A search among crystals that contain germanium for a given band gap

We searched among 11 crystals that contain germanium for one with a band gap of 0.991 eV, within 0.200 eV, calculating the band gap with HSEsol in VASP for one candidate at a time. The geometries underlying these results were relaxed with PBEsol in a preceding step. For all candidates, the mean atomic mass is available in advance and is summarized below.

```
candidate              mean atomic mass (u)
TiGeO4 (P2_1/c)                          31
GeTe (zinc blende)                      100
TiGeO4 (Cmmm)                            31
TiPtGe (half-Heusler)                   105
SiGe3 (P-4m2)                            61
NaGeNO (Pca2_1)                          31
SiGe5 (P2_1)                             65
Si3GeO8 (Cmmm)                           24
SiGeSn2O8 (Immm)                         39
Ca6SiGeO2 (Imm2)                         37
Ca6GeSnO2 (P4/mmm)                       46
```

Since earlier results for crystals that contain germanium show that a smaller band gap is mostly found where the mean atomic mass is higher, the search was directed accordingly.

We began with NaGeNO, for which the calculation yields 4.411 eV.

This is above the target, so we turned to a crystal with a higher mean atomic mass, namely GeTe (100 u), which gives 0.000 eV.

This is below the target, so we turned to a crystal with a lower mean atomic mass, namely SiGe5 (65 u), which gives 1.080 eV.

This candidate is accordingly the crystal in question, which brought the search to an end.